### Determination of the pressure required for a target change in volume per atom in Ge3SnTe2S2 (P4/mmm)

Calculations at the PBEsol level with VASP were used to find the pressure for which the change in volume per atom of Ge3SnTe2S2 (P4/mmm) equals −1.54 % to within 0.10 %. No runs are possible at settings other than 0.5, 1, 1.5 and 2 GPa.

The first calculation, performed at 2 GPa, yielded −3.06 %. The first run was performed at an end of the range of settings and fell short of the target. The remaining candidates therefore lay on one side only, and the calculation was repeated with 1 GPa, giving −1.59 %. This is within the tolerance, and the search was therefore ended.